The task is to find the biaxial strain in the (110) plane at which BaS (rock salt) has a maximum zone-centre phonon frequency without LO shift of 177.5 cm⁻¹, give or take 2.0 cm⁻¹. We use PBEsol in VASP and try one setting after another. Only -2.4, -1.6, -0.8 and 0 % are available as settings for the runs, and any answer must be chosen from among them.

Our first calculation, at 0 %, yields 145.2 cm⁻¹. Since the first run sat at the edge of the available settings and its value was too low, all remaining candidates lie on one side. Of these, -1.6 % comes next, and it gives 166.6 cm⁻¹. A linear estimate from the last two runs points to roughly -2.41 %. The nearest setting we can use is -2.4 %, which gives 177.6 cm⁻¹. The result lies within the tolerance, which means the search is finished. Reaching 177.5 cm⁻¹ took three runs.